# Finding a crystal with a given minimum direct gap among crystals of space group R-3m

The target is a minimum direct gap of 3.47 eV, with a tolerance of 0.07 eV. There are 10 crystals of space group R-3m to choose from. We calculate them one at a time, with PBE in GPAW 26.7.0. Keep in mind how the structures were prepared. They were relaxed earlier with PBEsol.

Here are the candidates with their mean atomic mass. These values are known in advance.

```json
[
  {"candidate": "K4CdP2", "mean atomic mass (u)": 47.25},
  {"candidate": "CuAgCl2", "mean atomic mass (u)": 60.58},
  {"candidate": "LiAgSb2F12", "mean atomic mass (u)": 36.64},
  {"candidate": "InCuBr4", "mean atomic mass (u)": 83.00},
  {"candidate": "Pb2TeS", "mean atomic mass (u)": 143.51},
  {"candidate": "Ga2HgPb2O6", "mean atomic mass (u)": 77.31},
  {"candidate": "BaPbS2", "mean atomic mass (u)": 102.16},
  {"candidate": "Mg2Pt3O8", "mean atomic mass (u)": 58.60},
  {"candidate": "AlBN2", "mean atomic mass (u)": 16.45},
  {"candidate": "TlBiS2", "mean atomic mass (u)": 119.37}
]
```

The mean atomic mass is a good guide here. For crystals of space group R-3m, earlier results show that a higher mean atomic mass mostly means a smaller minimum direct gap. We choose candidates with this in mind. The first candidate is BaPbS2. Its minimum direct gap comes out as 1.81 eV. The value lies below the target. The next candidate should have a lower mean atomic mass. LiAgSb2F12 has 36.64 u, and it gives 1.85 eV. This falls short of the target. Next we look for a lower mean atomic mass. We take AlBN2, whose mean atomic mass is 16.45 u. It yields 3.44 eV. Here we have found the crystal we were looking for. No more candidates need checking.